Adjustment of biaxial strain in the (001) plane to obtain a given band gap in AlGaIn2Sb4 (Pmm2)

At which biaxial strain in the (001) plane does the band gap of AlGaIn2Sb4 (Pmm2) come to 0.326 eV, within a tolerance of 0.007 eV? This is established through calculations with revTPSS using VASP. Structural relaxation preceded these calculations and was performed with PBEsol. For this purpose, computations are limited to the values -1, 0, +1 and +2 %.

An initial calculation at 0 % yields 0.295 eV. This value is too low, and a single run does not indicate in which direction to proceed. A second run is therefore made at −1 %, giving 0.324 eV. The result is therefore close enough to the target of 0.326 eV, and the search ends after two runs.